At which biaxial strain in the (110) plane does the volume per atom of Cu2ZnSnSe4 (I-42m) reach 22.46 Å³, within 0.05 Å³? We answer this with r2SCAN+D3(BJ) calculations in the unnamed code. We can run the calculation at -2, -1, 0, +1 and +2 %, but not at any other setting.

A first run at +1 % yields 22.97 Å³.
The current result is too high, and stretching a crystal usually gives it more volume. The search accordingly continues with -1 % and obtains 22.44 Å³.
That meets the target of 22.46 Å³ within the tolerance. The search ends after two runs.